Strain along [001] under uniaxial stress as a control parameter for the density of GaBiO3 (C2/m)

This section describes a search for the strain along [001] under uniaxial stress that brings the density of GaBiO3 (C2/m) to 7.798 g/cm³, with a tolerance of 0.005 g/cm³. All runs use PET-OMat-S in UPET 0.3.1. No setting other than -0.8, 0, +0.8 and +1.6 % can be used in a run.

A first calculation at 0 % yields 7.859 g/cm³.
The next setting is +0.8 %, since the value so far is too high and stretching a crystal usually lowers its density. The run with +0.8 % returns 7.824 g/cm³.
A straight line through the last two runs reaches the target at about +1.39 %. The nearest available setting, +1.6 %, is used next and gives 7.797 g/cm³.
The target is thereby met within the tolerance, so no further runs are made.